Search for the shear strain between [010] and [100] that gives Ga3Au (Amm2) the wanted Fermi velocity

For Ga3Au (Amm2), the shear strain between [010] and [100] was sought at which the calculated Fermi velocity equals 10.76 ×10⁵ m/s within 0.02 ×10⁵ m/s. All runs used r2SCAN in the unnamed code. Prior to computing the properties, each structure was relaxed with PBEsol. At 0, +1.5, +3 and +4.5 %, and at no other setting, runs could be performed.

At 0 %, the initial value is 11.05 ×10⁵ m/s. At the outermost setting the value already exceeded the target, which leaves settings on one side only. Of these, +1.5 % is run next, with a result of 11.01 ×10⁵ m/s. Moving in the same direction but further, to +3 %, yields 10.89 ×10⁵ m/s. A linear estimate from the last two points puts the target near +4.6 %, so the next run is at +4.5 %, the closest available setting. It yields 10.75 ×10⁵ m/s. Since this is within the tolerance, no further runs are needed, and the search is complete after four runs.

For reference, the runs discussed above are summarized below in chronological order.

```
strain (%)  mean Fermi velocity (×10⁵ m/s)
0                                    11.05
1.5                                  11.01
3                                    10.89
4.5                                  10.75
```